# Which of the point defects in crystals that contain selenium has the wanted change in volume per atom

A change in volume per atom of -1.100 %, within 0.100 %, is wanted from one of 11 point defects in crystals that contain selenium. Calculations with PBE+D3(BJ) in VASP test the candidates one after another.

The distance to the site's neighbours of every candidate is known from earlier calculations. The table lists them.

| candidate | crystal structure | defect | mean distance to neighbours (Å) |
|---|---|---|---|
| NbMoSe3S | P3m1 | P-doped, cell of 24 atoms | 2.435 |
| MgAl2Se2S2 | R-3m | P-doped, −2.4% biaxial strain in the (0001) plane, cell of 28 atoms | 2.316 |
| SiSe2 | P2_1/c | 6.25% Cl | 2.612 |
| GaTlSeS | P3m1 | Sb-doped, cell of 32 atoms | 2.614 |
| GaIn3Se4 | P3m1 | Te-doped, cell of 32 atoms | 2.802 |
| ZrHf2TeSe5 | P3m1 | I-doped, cell of 36 atoms | 2.925 |
| Ga2TeSe | R3m | P-doped, −0.5% biaxial strain in the (0001) plane, cell of 28 atoms | 2.371 |
| BiSe | P-3m1 | Te-doped, cell of 36 atoms | 3.057 |
| WSeS | P-6m2 | Te-doped, cell of 24 atoms | 2.711 |
| ZrSeS | P-6m2 | I-doped, cell of 24 atoms | 2.955 |
| W2SeS3 | P-3m1 | 8.33% Nb | 2.496 |

A guide for point defects in crystals that contain selenium: when the distance to the site's neighbours is larger, the change in volume per atom is mostly larger. Earlier results show this.

We start with P-doped Ga2TeSe, which gives -2.268 %. That is too low. So we take a crystal with a larger distance to the site's neighbours: Sb-doped GaTlSeS, at 2.614 Å. It gives 0.472 %. Assuming a straight line through the last two results, the target lies at a distance to the site's neighbours of about 2.475 Å. We pick W2SeS3 with 8.33% Nb, whose distance to the site's neighbours of 2.496 Å is closest, and get 0.207 %. The result exceeds the target, so a smaller distance to the site's neighbours is needed. P-doped NbMoSe3S has 2.435 Å and gives 0.089 %. After four runs, no crystal reached the target of -1.100 %. The results and the search rule point to a distance to the site's neighbours between 2.371 Å and 2.435 Å. None of the untried candidates falls there. The closest was P-doped Ga2TeSe, with -2.268 %.